## Finding the pressure at which Si2SnC (Pmm2) reaches a target change in volume per atom

To answer at which pressure the change in volume per atom of Si2SnC (Pmm2) reaches -7.563 % within 0.300 %, runs with PBE in VASP are carried out. Only the settings 3, 6, 9 and 12 GPa were available for the runs.

At 6 GPa, the first run yields -5.375 %. This is too high, and a single run does not show which way to go, so a second run is made at 12 GPa. It gives -9.579 %. A straight line through the last two runs reaches the target at about 9.1 GPa. The nearest available setting is 9 GPa, and it gives -7.585 %. This is within the tolerance, so the search ends here.